# Finding a suitable Debye temperature among crystals of space group R3m that contain carbon

Using SevenNet-0 in SevenNet, we calculate the Debye temperature of 12 crystals of space group R3m that contain carbon one at a time until one reaches 284.0 K, within 10.0 K.

Earlier calculations give the mean nearest-neighbour distance of each candidate, as listed in the following table.

<table>
<tr><th>candidate</th><th>mean nearest-neighbour distance (Å)</th></tr>
<tr><td>In2CS</td><td>2.283</td></tr>
<tr><td>ZrTaC</td><td>2.229</td></tr>
<tr><td>Si8Ge5C</td><td>2.307</td></tr>
<tr><td>HfTaSiC</td><td>2.350</td></tr>
<tr><td>Si7GeC8</td><td>1.899</td></tr>
<tr><td>TiNb3CN3</td><td>2.181</td></tr>
<tr><td>TiMoCN</td><td>2.124</td></tr>
<tr><td>TiMoC</td><td>2.107</td></tr>
<tr><td>HfTiCO</td><td>2.190</td></tr>
<tr><td>V2GeC</td><td>2.191</td></tr>
<tr><td>HfTaC</td><td>2.227</td></tr>
<tr><td>Si2Sn2C</td><td>2.268</td></tr>
</table>

Earlier results give a useful pointer here: among crystals of space group R3m that contain carbon, those with a larger mean nearest-neighbour distance tend, in most cases, to have a lower Debye temperature. A first calculation on V2GeC yields 389.4 K. Since the value is too high, we move to a crystal with a larger mean nearest-neighbour distance, namely In2CS at 2.283 Å. Its result is 276.0 K. This crystal is therefore the one being looked for, and the search stops.